Using VASP with HSE06, runs for KCl (rock salt) at different values of thickness of a film with (001) faces are made until the minimum direct gap comes within 0.004 eV of 6.237 eV. For the structures, a prior PBEsol relaxation was used. Only 6.2, 9.4, 12.5 and 15.6 Å are available as settings for the runs.

First run at 9.4 Å: 6.190 eV.
The value lies below the target. Since one run cannot tell which direction helps, a second is made at 6.2 Å, with 6.151 eV.
Wrong direction. Switching to the other side, 12.5 Å gives 6.236 eV.
This meets the tolerance. Search finished.

The table below collects every run so far, in order of execution.

```
thickness (Å),minimum direct gap (eV)
9.4,6.190
6.2,6.151
12.5,6.236
```